**Looking for the right formation energy among crystals that contain tin**

The search here runs through 11 crystals that contain tin, looking for a formation energy of 0.252 eV/atom within 0.050 eV/atom. Each candidate is calculated in turn with PET-OMat-S, using UPET.

The table below lists the mean nearest-neighbour distance of each candidate, taken from earlier calculations.

```
candidate,structure,mean nearest-neighbour distance (Å)
SnPb3S4,Pm-3m,2.9836
Mn3Co3Sn2,P-4m2,2.6829
CoCu5Sn6,P-3m1,2.6161
Zn2SnSbP,P4mm,2.7070
CsSnBr2Cl,P4/mmm,3.1207
Si4Ge5Sn,I-4m2,2.4580
Ni2HgSn,P6mm,2.6292
YPtSn,half-Heusler,2.8825
Co3AuSn4,C2/m,2.5899
Si6SnPb,R3m,2.4636
Sn3N4,P31c,2.0487
```

A useful pattern holds for crystals that contain tin in earlier results: a larger mean nearest-neighbour distance mostly comes with a lower formation energy.

1. To begin, Co3AuSn4 is calculated. Its formation energy is −0.071 eV/atom.
2. Since the value is below the target, Si4Ge5Sn follows, its mean nearest-neighbour distance of 2.4580 Å being smaller. It returns 0.056 eV/atom.
3. To bring the value up, a crystal with a smaller mean nearest-neighbour distance is chosen: Sn3N4, at 2.0487 Å. It gives 0.255 eV/atom.

This is the crystal the search was looking for, found after three runs.